# Searching crystals of three elements for a target elastic constant C44

The target is an elastic constant C44 of 11.4 GPa, with a tolerance of 0.9 GPa. We compute candidates from 10 crystals of three elements one after the other, using PBEsol in GPAW. The table below lists the volume per atom of each candidate from earlier calculations.

```
candidate         structure  volume per atom (Å³)
LiSbTe2                R-3m                  27.3
NaLi5Bi2               P3m1                  22.4
Ge4SeS3               Pm-3m                  19.6
MgAgSn         half-Heusler                  22.2
CsCdBr3    cubic perovskite                  32.9
CsScCl3    cubic perovskite                  25.9
GaAgSe2               P-4m2                  24.5
KSnBi                P6_3mc                  37.5
NbRhPb         half-Heusler                  20.0
AlGa2As3               P3m1                  23.0
```

Among crystals of three elements, a larger volume per atom has mostly gone together with a lower elastic constant C44 in earlier results, and the search makes use of this.

Candidate one is Ge4SeS3, which yields 35.0 GPa. Too high. Next comes LiSbTe2, with a larger volume per atom of 27.3 Å³. We obtain 22.8 GPa. A straight line through the two latest results points to a volume per atom near 34.5 Å³. Of the candidates left, CsCdBr3 (32.9 Å³) fits best. It gives 11.1 GPa. The result lies within the tolerance. We take this crystal as the answer and end the search.